### Selecting from crystals of space group I4/mmm that contain chlorine by band gap

Among 8 crystals of space group I4/mmm that contain chlorine, we look for one whose band gap equals 1.632 eV to within 0.050 eV. The band gap is calculated with LDA in GPAW, one candidate after another. Before these calculations were made, the crystal structures had been relaxed with a different method, PBE. To steer the search we use the mean atomic mass, which is already known for every candidate, as shown in the table below.

```
candidate   mean atomic mass (u)
Rb5H4Cl                    46.68
Cs2CdCl4                   74.29
Cs2CdCl2F2                 69.59
CdPb2Cl6                   82.17
ZnPb2Cl6                   76.94
Li2MnCl4                   30.09
SrPb2Cl6                   79.41
CaPb2Cl6                   74.13
```

Since earlier results for crystals of space group I4/mmm that contain chlorine mostly pair a higher mean atomic mass with a smaller band gap, we can use the mean atomic mass to steer the search among these candidates.

We start with Rb5H4Cl, whose band gap comes out as 2.515 eV. Since the result is too high, ZnPb2Cl6 comes next. Its mean atomic mass of 76.94 u is higher. The calculation gives 1.726 eV. If we draw a straight line through the last two results, the target falls at a mean atomic mass of roughly 80.55 u. The closest remaining candidate is SrPb2Cl6, at 79.41 u, which yields 1.675 eV. The result lies close enough to the target of 1.632 eV, and this crystal is therefore the one sought.